At which pressure does the density of Al2GaB3N6 (P3m1) reach 4.087 g/cm³, within 0.010 g/cm³? Calculations with r2SCAN+rVV10 in VASP 6.6.1 answer this. Calculations can be run at 0, 2, 4 and 6 GPa and at no other settings.

Run 1 at 6 GPa: 4.192 g/cm³.

With the value too high, the search moves toward 4 GPa because pressure raises the density. That run gives 4.150 g/cm³.

Not far enough yet. The run at 2 GPa, further in the same direction, gives 4.105 g/cm³.

The direction was right but the step too short. Going further, to 0 GPa, gives 4.057 g/cm³.

The results for 0 GPa and 2 GPa bracket 4.087 g/cm³, and no setting lies between them. Both miss the tolerance. 2 GPa is the closer, at 4.105 g/cm³. A straight line through the two results crosses the target at about 1.2 GPa.

The complete list of runs, in chronological order, is as follows.

| pressure (GPa) | density (g/cm³) |
|---|---|
| 6 | 4.192 |
| 4 | 4.150 |
| 2 | 4.105 |
| 0 | 4.057 |